Runs with rigid-ion Morse in LAMMPS 22 Jul 2025 determine at which biaxial strain in the (10-10) plane the mean nearest-neighbour distance of MgZn2O3 (P3m1) comes to 1.963 Å, within 0.001 Å. Results can be obtained for -4.5, -3, -1.5 and 0 %, but not for intermediate or other settings.

A first run at 0 % gives 1.969 Å. Because stretching a crystal usually moves its atoms apart, a value that is too high points to the next setting, -1.5 %. It gives 1.963 Å. The result meets the target of 1.963 Å within tolerance, so the search stops here, after two runs.